Using PBEsol in VASP, we search for the biaxial strain in the (0001) plane at which the in-plane stress of BaAg5 (P6/mmm) lies within 0.100 GPa of -1.620 GPa. In this exercise the calculations can be carried out only at the settings -1.6, -0.8, +0.8 and +1.6 %, so the answer must be chosen from among these values.

Our first run is made at +0.8 %, and it gives 0.279 GPa. At this stage the value is too high. It is known that more stretching needs more tensile stress, and so the setting -1.6 % should bring the value closer to the target. The run gives -1.624 GPa. This is within the tolerance of the target, so the search ends here.